Adjustment of biaxial strain in the (0001) plane to set the mean nearest-neighbour distance of Al3As2P (P3m1)

For Al3As2P (P3m1), the biaxial strain in the (0001) plane is adjusted until the calculated mean nearest-neighbour distance lies within 0.0020 Å of 2.3816 Å. All runs use GFN1-xTB in tblite. Runs can be performed at -2.4, -1.2, 0, +1.2 and +2.4 %, and at no other setting.

The search begins at 0 %, where the value obtained is 2.3939 Å.

The setting −1.2 % is chosen next, since the value so far is too high and stretching a crystal usually moves its atoms apart. The calculation at −1.2 % gives 2.3828 Å.

The deviation from 2.3816 Å is within the tolerance. The search is complete after two runs.